The biaxial strain in the (0001) plane is sought at which Al2GaIn3Cu6O12 (P-31m) has a density of 5.901 g/cm³ within 0.010 g/cm³. Each run is a PET-OMat-S calculation in UPET. Runs can be performed at -1, 0, +1 and +2 % and at no other setting.

First run: 0 %, with 5.821 g/cm³. Because stretching a crystal usually lowers its density, a value that is too low calls for a move to -1 %. That setting gives 5.908 g/cm³. The result is within the tolerance, so the search stops here, after two runs. Exactly 5.901 g/cm³ lies at about -0.92 %, by interpolation between runs.